Search among crystals of three elements for a specified band gap

The aim of this search is to identify, among 13 crystals of three elements, one whose band gap equals 2.111 eV to within 0.100 eV. Each candidate was calculated individually with VASP 6.6.1 at the r2SCAN level. Structural relaxation had been carried out with PBEsol before the present calculations.

The candidates and their known mean atomic mass are as follows.

| candidate | mean atomic mass (u) |
|---|---|
| Li2ZrN2 (P-3m1) | 26.6 |
| LiSn2As2 (R-3m) | 78.8 |
| MnBiO3 (R3c) | 62.4 |
| Pt4SiGe (Pmc2_1) | 146.8 |
| CaMgO4 (P2_1/c) | 21.4 |
| NbInO4 (Cmmm) | 45.3 |
| NaTi2O4 (spinel) | 26.1 |
| AlIn2N3 (P3m1) | 49.8 |
| LiNbS2 (P6_3/mmc) | 41.0 |
| SmSbTe (P4/nmm) | 133.2 |
| Co2Ni5Pt (P4/mmm) | 75.8 |
| Al2GaAs3 (Imm2) | 58.1 |
| AgNbO3 (P4/mbm) | 49.8 |

Previous results for crystals of three elements show a general tendency for the band gap to be smaller when the mean atomic mass is higher, and candidates were chosen with this in mind.

For LiNbS2, taken first, the result is 0.837 eV. As the result falls short of the target, we turned to CaMgO4, whose mean atomic mass is lower (21.4 u). The calculated value is 4.127 eV. A linear estimate from the two most recent results places the target near a mean atomic mass of 33.4 u. The nearest remaining candidate is Li2ZrN2, with 26.6 u, which yields 2.132 eV. This crystal is therefore the one sought, and the search ends here.